The aim is to find the strain along [100] under uniaxial stress at which the volume per atom of Sr2RuSnO6 (I4/m) reaches 13.06 Å³, within 0.01 Å³. Calculations with MACE-MPA-0 in MACE answer this. The available runs cover the settings -3.6, -2.4, -1.2 and 0 %. No other setting can be run.

The first run, at 0 %, gives 13.24 Å³. It is known that stretching a crystal usually gives it more volume. With the current value too high, this fixes the side on which the next setting lies. The run at -1.2 % gave 13.18 Å³.

A linear estimate puts the target at roughly -3.6 %. The nearest setting, -3.6 %, gives 13.06 Å³. The result meets the target of 13.06 Å³ within the tolerance. No further run is needed, and the search ends after three runs.